For 9 gold-doped crystals, the task is to find one whose substitution energy equals 1.331 eV within 0.090 eV, by calculating the substitution energy of single candidates in UPET with PET-MAD-S 1.6. Values of distance to the site's neighbours from earlier calculations are given for all candidates in the following table.

| candidate | crystal structure | defect | mean distance to neighbours (Å) |
|---|---|---|---|
| Al6CoNiCu2 | P3m1 | Au-doped, cell of 30 atoms | 2.658 |
| TaCo2Ir | P4/mmm | Au-doped, cell of 32 atoms | 2.661 |
| Pt2MoSi3 | Pmc2_1 | Au-doped, cell of 24 atoms | 2.539 |
| Al3Ag | C2/m | Au-doped, cell of 36 atoms | 2.838 |
| In2HgSe4 | I-4 | Au-doped, cell of 35 atoms | 2.609 |
| Ca4Ag2PbBi | R-3m | Au-doped, cell of 32 atoms | 3.509 |
| Mg2Zn4Te3S3 | Cm | Au-doped, cell of 36 atoms | 2.690 |
| AlRu | P4/mmm | Au-doped, +3% biaxial strain in the (001) plane, cell of 32 atoms | 2.825 |
| Mg2AsI | P3m1 | Au-doped, −0.75% biaxial strain in the (0001) plane, cell of 36 atoms | 2.488 |

For gold-doped crystals, earlier results indicate that the substitution energy is mostly lower where the distance to the site's neighbours is larger. The candidates are chosen on this basis.

Au-doped Mg2AsI was calculated first and yielded 2.017 eV. As the last result is too high, Au-doped TaCo2Ir, with a larger distance to the site's neighbours (2.661 Å), was calculated next and gave 1.172 eV. A straight line through the last two results put the target at a distance to the site's neighbours of about 2.628 Å. Of the remaining candidates, Au-doped In2HgSe4 came nearest (2.609 Å) and gave 1.274 eV. This is within the tolerance of the target, so this crystal is the one sought, and the search was ended after three runs.